## A target change in volume per atom among point defects in crystals that contain niobium

A change in volume per atom of −1.85 %, within 0.20 %, is sought among 9 point defects in crystals that contain niobium. Candidates are calculated one after another with HSE06 in the unnamed plane-wave code. For each candidate, the distance to the site's neighbours was calculated earlier. These values appear below.

```
candidate,crystal structure,defect,mean distance to neighbours (Å)
Nb2C,CdI2 type,"Si-doped, cell of 27 atoms",2.36
Ta2NbW5,P2/m,12.5% Hf,2.82
NbN,NiAs type,"Pd-doped, cell of 36 atoms",2.36
Nb,bcc,"Pt-doped, cell of 32 atoms",2.85
Nb3Te,Pm-3n,25% Se,2.88
TaNb3Al12,P2/m,"Ni-doped, cell of 32 atoms",2.79
LiNbO3,R3c,"Gd-doped, cell of 40 atoms",2.24
LaNbO4,I4_1/a,25% Ce,2.49
Ta2Nb4C3,Cm,"W-doped, cell of 27 atoms",2.14
```

For point defects in crystals that contain niobium, earlier results link a larger distance to the site's neighbours with a smaller change in volume per atom in most cases. The choice of the next candidate followed this rule.

The search begins with Gd-doped LiNbO3, which gives 4.00 %. This lies above the target. A larger distance to the site's neighbours is needed. Nb3Te with 25% Se has 2.88 Å and gives −1.80 %. This crystal is the one sought. The search needed two runs in total.